Which of 10 crystals of space group R3 has a band gap of 3.255 eV, within 0.100 eV? We compute the band gap one candidate at a time with MS2 in GPAW. Structures were relaxed beforehand with PBEsol. Listed below is the mean atomic mass of each candidate, already known:

```
candidate   mean atomic mass (u)
Al2Se3                     58.18
Co4SbAs3S4                 59.21
MgZnGe2O6                  33.09
CaAlSnBO6                  29.26
Li2WGeS6                   46.27
NaLiNb2O6                  31.17
Co4Si3Ge                   49.08
ScInO3                     41.55
LiTa2AgO6                  57.27
Li2TiWO6                   34.16
```

Earlier results show that, for crystals of space group R3, the band gap is mostly smaller when the mean atomic mass is higher. This guides which candidate comes next. For NaLiNb2O6, the first candidate, the result is 3.445 eV. Since the value is too high, we pick MgZnGe2O6 with its higher mean atomic mass (33.09 u) and obtain 3.195 eV. This lies close enough to the target of 3.255 eV, which makes this crystal the answer.